Candidates from a set of 14 films that contain tellurium are calculated one at a time with r2SCAN in VASP, until one shows an electron affinity of 3.514 eV within 0.050 eV. Before these calculations, the crystal structures are relaxed with PBEsol. The following table gives the band gap of each candidate as obtained in earlier calculations.

| candidate | crystal structure | film | band gap (eV) |
|---|---|---|---|
| NaGaTe2(101) | I4/mcm | 10.4 Å | 1.193 |
| Pb4Te2SeS(010) | C2/m | 11.0 Å | 0.414 |
| Mg3TeSeS(11-20) | P3m1 | 8.5 Å | 2.931 |
| Te8Se(100) | C2 | 14.8 Å | 0.657 |
| CdHg2Te3(010) | Imm2 | 20.8 Å | 0.645 |
| ZnCd2Te2S(11-20) | P3m1 | 8.6 Å | 1.939 |
| Sn2TeS(11-20) | R-3m | 8.5 Å | 0.798 |
| GaInTe5(100) | I-4 | 11.9 Å | 1.200 |
| HgCdTe2(11-20) | R3m | 9.2 Å | 1.287 |
| SiTe2(110) | I-42d | 20.0 Å | 1.131 |
| InTe(101) | I4/mcm | 8.1 Å | 0.315 |
| Bi2Sb2Te3S3(010) | Cm | 4.1 Å | 1.698 |
| Pb2TeSe(11-20) | R-3m | 4.4 Å | 1.550 |
| Pb2TeS(11-20) | R-3m | 8.7 Å | 1.370 |

For films that contain tellurium, earlier results link a larger band gap to a smaller electron affinity in most cases, which directs the search. A first calculation for InTe(101) gives 4.000 eV. This is too high, so we turn to a crystal with a larger band gap: SiTe2(110), with 1.131 eV, gives 4.521 eV. With SiTe2(110), the result moves the wrong way, against the rule of thumb. This means band gap does not account for everything, and we go on with the search. Being above the target, this points to a crystal with a larger band gap, and Mg3TeSeS(11-20), at 2.931 eV, yields 3.078 eV. To bring the value up, we select Bi2Sb2Te3S3(010), whose band gap of 1.698 eV is smaller, and obtain 3.484 eV. This crystal therefore matches the target of 3.514 eV, and the search stops after four runs.